The maximum atomic spin moment of crystals that contain cobalt: finding a suitable crystal

In this exercise, the maximum atomic spin moment of 14 crystals that contain cobalt is calculated candidate by candidate with WC in SIESTA, until one is found at 1.737 μB within 0.080 μB. The geometries were not optimized anew: they had been relaxed beforehand with PBE.

We begin from the values of density of states near the Fermi level found in earlier calculations, which are given for each candidate in the table.

| candidate | structure | DOS within 0.2 eV of the Fermi level (states/eV per atom) |
|---|---|---|
| BaCoSO | Cmcm | 0.6 |
| CoAg | WC type | 1.1 |
| ZrHfCo6B | P4mm | 0.8 |
| AlCoCu | P3m1 | 0.9 |
| TaCo2Cu | P4/mmm | 0.7 |
| LaCo5 | P6/mmm | 1.7 |
| Zr3Co3Si2Ge | P-62m | 0.7 |
| Al4Co2WMo | Pmm2 | 0.8 |
| Al2CoCu | R3m | 0.8 |
| AlCo | P2/m | 0.7 |
| CoNi2Cu2 | I4/mmm | 1.3 |
| FeCoNiPb | F-43m | 1.3 |
| CoNiPdPt | Cmmm | 1.2 |
| CoNi2Pt | Pmmm | 1.2 |

For crystals that contain cobalt, earlier results indicate that the maximum atomic spin moment is mostly larger where the density of states near the Fermi level is higher. The choice of candidate is guided accordingly.

1. Starting with AlCoCu, we obtain 1.133 μB.
2. The value lies below the target, which points to a crystal with a higher density of states near the Fermi level. For CoAg, with 1.1 states/eV per atom, the result is 1.791 μB.

The target is met by CoAg, at 1.791 μB. In all, two runs were needed.